### A search over the biaxial strain in the (001) plane for a wanted elastic constant C33 of SiGeSn2 (P-4m2)

At which biaxial strain in the (001) plane does the elastic constant C33 of SiGeSn2 (P-4m2) reach 83.13 GPa, within 0.80 GPa? This is answered by calculations with PBEsol in Quantum ESPRESSO 7.5. The possible settings for a run are limited to 0, +1.2, +2.4 and +3.6 %, so the answer has to be found among these values.

Run 1 is made at 0 %. It gives 87.15 GPa.

The value obtained at the extreme setting used first is too high. This leaves only the settings on one side to be examined, beginning with +1.2 %, for which the calculation gives 83.68 GPa.

The result lies close enough to the target of 83.13 GPa, and the search stops after two runs.